# Reaching a chosen maximum zone-centre phonon frequency without LO shift in Ca2OsH6 (Fm-3m) by adjusting biaxial strain in the (110) plane

Calculations with PBEsol in VASP 6.6.1 are used to determine the biaxial strain in the (110) plane at which the maximum zone-centre phonon frequency without LO shift of Ca2OsH6 (Fm-3m) comes to 1934.86 cm⁻¹, within a tolerance of 0.70 cm⁻¹. For this question we are restricted to runs at -1, 0, +1 and +2 %.

The search opens with a run at 0 %, and the result is 1940.51 cm⁻¹.

The value so far lies above the target. Since one run cannot show the direction to go, we try +1 % next and obtain 1936.29 cm⁻¹.

Since the value moved toward the target but fell short, we go on to +2 % and obtain 1932.58 cm⁻¹.

The search ends without a suitable setting. The results for the neighbouring settings +1 % and +2 % lie on either side of the target of 1934.86 cm⁻¹, but neither falls within the tolerance. The closer of the two is +1 %, with 1936.29 cm⁻¹, and a straight line between the two results would reach the target at about +1.4 %.